**Searching among crystals with the fluorite structure for a target product of resistivity and mean free path**

The aim here is to identify, among 8 crystals with the fluorite structure, a crystal whose product of resistivity and mean free path equals 13.96 ×10⁻¹⁶ Ω m² within 0.40 ×10⁻¹⁶ Ω m². Candidates are calculated one after another with PBEsol in VASP.

Earlier calculations provide the volume per atom for every candidate, as given in the following table.

```
candidate  volume per atom (Å³)
LuN2                      12.43
LuI2                      32.80
ScI2                      31.45
ScBr2                     24.73
PtSn2                     22.44
ScCl2                     20.50
NiPt2                     15.25
CrH2                       5.51
```

In earlier results for crystals with the fluorite structure, the volume per atom and the product of resistivity and mean free path mostly rise together, those with a larger volume per atom having a larger product of resistivity and mean free path. This serves as a guide to the choice.

The first calculation, for LuN2, gives a product of resistivity and mean free path of 4.90 ×10⁻¹⁶ Ω m². This result is too low, so a crystal with a larger volume per atom is taken next: ScI2, with a volume per atom of 31.45 Å³. It gives 16.07 ×10⁻¹⁶ Ω m². The last two results, joined by a straight line, point to a volume per atom of about 27.86 Å³. This is best matched among the remaining candidates by ScBr2 (24.73 Å³), for which the value is 13.69 ×10⁻¹⁶ Ω m². The result matches the target of 13.96 ×10⁻¹⁶ Ω m², so this crystal is the one sought.